We search 10 crystals of space group P2_1 that contain germanium for one with a density of 11.4 g/cm³, allowing 0.2 g/cm³ either way. Each candidate is calculated on its own, with PET-OMat-S in UPET.

We already have the mean atomic mass for all candidates, as listed here:

| candidate | mean atomic mass (u) |
|---|---|
| CoMoGe2 | 75.04 |
| PdMoGe2 | 86.91 |
| CoRuSiGe | 65.18 |
| Mo2SiGe | 73.15 |
| SiGeN2O | 28.95 |
| PdRuSiGe | 77.05 |
| FeNiSiGe | 53.81 |
| PdPtSiGe | 100.55 |
| CoReGe2 | 97.60 |
| PdWGe2 | 108.88 |

Here is a helpful pattern from earlier results: among crystals of space group P2_1 that contain germanium, the mean atomic mass and the density mostly rise together. So we let the mean atomic mass guide our choice.

1. We begin with CoMoGe2, and the result is 8.7 g/cm³.
2. That is too low, so next we try a crystal with a higher mean atomic mass: PdPtSiGe, whose mean atomic mass is 100.55 u. It gives 10.1 g/cm³.
3. To bring the value up, we go to a crystal with a higher mean atomic mass: PdWGe2, at 108.88 u. This gives 11.4 g/cm³.

So this is the crystal we were looking for, and the search stops here after three runs.